### Matching a desired effective hole mass within a set of crystals that contain zinc

We wish to identify which of 12 crystals that contain zinc comes within 0.020 mₑ of an effective hole mass of 0.236 mₑ. Each candidate is calculated separately in GPAW 26.7.0 with GLLB-SC. All structures had been relaxed beforehand, using r2SCAN.

Earlier calculations have already given the band gap of every candidate. These values are collected in the following table.

```
candidate,structure,band gap (eV)
Zn2CdHg3Se3S3,P31m,0.811
Mg3Zn3Cd2Te8,Cmm2,2.452
ZrZn4SiGeSnN8,P1,3.062
ZnBe5Cd3Hg3S12,P31m,1.853
Zn3CdSeS3,P3m1,2.512
Zn3SeS2,I-4m2,3.042
Zn5HgTe6,P3m1,0.947
Zn4Cd4Te5Se3,Pm,1.196
ZnHgS2,P6_3mc,1.237
ZnCd2WN4,Pc,2.595
Zn2CdHgTe4,Cm,0.832
ZnCd2HgS4,Pm,1.782
```

Earlier results for crystals that contain zinc show that those with a larger band gap mostly have a larger effective hole mass. We use this trend to guide our choice. The first candidate is ZrZn4SiGeSnN8, with a calculated effective hole mass of 0.669 mₑ. The result lies above the target. We therefore turn to ZnBe5Cd3Hg3S12, which has a smaller band gap of 1.853 eV, and obtain 0.541 mₑ. Because this is too high, the next run is for Zn4Cd4Te5Se3, a crystal with a smaller band gap (1.196 eV). It yields 0.232 mₑ. This crystal therefore meets the target of 0.236 mₑ, and the search is complete. It took three runs.